The target is a minimum direct gap of 2.66 eV for ZnS (zinc blende), within 0.03 eV, and the variable to adjust is the pressure. Each run was a calculation with LDA+U in Elk 10.4.9. Prior to the calculations reported here, each structure was relaxed with PBEsol. For this part of the report, the only settings that could be modelled were 0, 2.5, 5, 7.5 and 10 GPa.

The first run, at 0 GPa, gives 2.29 eV. The first run used the setting at one end of the available range, and the value it gave was too low. This meant that only the settings on one side of it were left to try, so the next run used 2.5 GPa, which gave 2.43 eV. A straight line through the last two runs reaches the target at about 6.6 GPa. The nearest available setting is 7.5 GPa, which gives 2.68 eV. This is close enough to 2.66 eV to meet the tolerance, and so the search ended.